### Searching among crystals of space group P4_2/mmc for a crystal with a set density

Which of 13 crystals of space group P4_2/mmc has a density of 11.672 g/cm³, within 0.300 g/cm³? I calculate the density with PET-OMat-S in UPET 0.3.1, one candidate at a time. For every candidate, the mean atomic mass is known in advance and given below.

```
candidate  mean atomic mass (u)
NiSe                      68.83
CuS                       47.80
InAuPd2                  131.16
PtSe                     137.03
PdPtSi                   109.86
CdO                       64.20
MnAlCo2                   49.95
PdSe                      92.70
MnNi2Si                   50.10
GaAuPd2                  119.88
TlAuPd2                  153.55
SnSe                      98.84
AgO                       61.93
```

In earlier results for crystals of space group P4_2/mmc, the density was mostly higher when the mean atomic mass was higher. This guides the search.

I start with CdO, which gives 6.354 g/cm³.

That is too low, so I take a crystal with a higher mean atomic mass next: GaAuPd2, whose mean atomic mass is 119.88 u. It gives 12.534 g/cm³.

Drawing a straight line through the last two points, I expect the target near a mean atomic mass of 112.11 u. I take PdPtSi, at 109.86 u the nearest one left, and get 11.636 g/cm³.

PdPtSi meets the target with 11.636 g/cm³, after three runs.